### Tuning the strain normal to the plane of AlCuTe2 (P3m1) by biaxial strain in the (0001) plane

The biaxial strain in the (0001) plane required for AlCuTe2 (P3m1) to have a strain normal to the plane of 0.253 %, within a tolerance of 0.060 %, is found through a series of LDA calculations in GPAW. Calculations are available only at the settings -1, -0.5, +0.5 and +1 %.

The search begins at +0.5 %, where the result is -0.286 %. It is known that a crystal that is stretched in a plane usually gets thinner across it. As the result so far is too low, the search moves to -0.5 %, where the value is 0.290 %.

This satisfies the tolerance, which concludes the search. Between the calculated points, the exact target of 0.253 % corresponds to roughly -0.436 %.